# Search over the biaxial strain in the (100) plane for a target volume per atom of Si2GeO6 (C2)

Calculations with PBE in VASP are used to find the biaxial strain in the (100) plane at which Si2GeO6 (C2) has a volume per atom of 13.76 Å³, to within 0.02 Å³. Calculations are available for 0, +0.5, +1 and +1.5 % only.

A first run at 0 % gives 13.66 Å³. It is known that stretching a crystal usually gives it more volume. As the current value is too low, +1 % is run next and gives 13.87 Å³. Linear estimation from the last two results gives about +0.48 %. At +0.5 %, the nearest setting available, 13.76 Å³ is obtained. The target is thus met within the tolerance after three runs.